This search finds the biaxial strain in the (001) plane that brings the density of Ta2NbVO10 (Pm) to 5.787 g/cm³, with a tolerance of 0.008 g/cm³. All runs were done with PBE in VASP. For this question, the choice is limited to -2.4, -1.6, -0.8 and 0 %, since those are the only settings at which runs are possible.

A first calculation at 0 % returns 5.734 g/cm³. At this point the result is too low. It is known that stretching a crystal usually lowers its density. Following that, the next run uses -0.8 %, and the value there is 5.787 g/cm³. This falls inside the tolerance, so no further runs are needed. In total the search took two runs.